Out of 11 crystals that contain indium, which one has a formation energy of -0.38 eV/atom within 0.05 eV/atom? Candidates are calculated one at a time with PET-OMAD-S+D3(BJ) in UPET 0.3.1 to answer this.

The candidates and their mean nearest-neighbour distances, as obtained in earlier calculations, are as follows:

```
candidate            mean nearest-neighbour distance (Å)
YGaIn4N6 (P-3m1)                                   2.281
Al2In4B2Sb3As5 (P1)                                2.345
GaInSb2 (Ima2)                                     2.663
GaInN2 (P3m1)                                      2.002
Sc3In2N5 (R-3m)                                    2.243
Ga2In4Sb3As3 (C2)                                  2.547
GaInN2 (Pmc2_1)                                    1.989
Al2InP3 (Imm2)                                     2.370
AlIn2N3 (P3m1)                                     2.007
GaInP2 (Amm2)                                      2.390
Y2ScInN4 (Cm)                                      2.281
```

The choice of candidates is guided by earlier results for crystals that contain indium, in which a larger mean nearest-neighbour distance has mostly gone together with a higher formation energy.

For the first candidate, Y2ScInN4, the calculated formation energy is -1.51 eV/atom. As the result lies below the target, the search continues with GaInSb2, where the mean nearest-neighbour distance is larger at 2.663 Å, and obtains -0.01 eV/atom. Following a linear estimate based on the last two results, a mean nearest-neighbour distance near 2.569 Å should hit the target. Among the candidates left, Ga2In4Sb3As3 (2.547 Å) is nearest and gives -0.08 eV/atom. That is too high, so the next candidate should have a mean nearest-neighbour distance that is smaller: Al2InP3, with 2.370 Å. It gives -0.39 eV/atom. Since this meets the target value -0.38 eV/atom, the search is finished.